**Which pressure gives NiCu3 (Cmmm) the wanted Fermi velocity**

Goal: find the pressure at which the Fermi velocity of NiCu3 (Cmmm) reaches 5.895 ×10⁵ m/s, within 0.008 ×10⁵ m/s. Calculations with r2SCAN in GPAW 26.7.0 are used to answer this. Available settings for the runs: 0, 1.5, 3, 4.5 and 6 GPa, and no others.

Starting point 0 GPa yields 5.783 ×10⁵ m/s. With the starting run at the edge of the range and its value too low, all remaining candidates lie on one side. Result for 1.5 GPa: 5.822 ×10⁵ m/s. A straight line through the last two runs reaches the target near 4.3 GPa. The nearest available setting is 4.5 GPa, which gives 5.897 ×10⁵ m/s. This meets the tolerance. Search finished.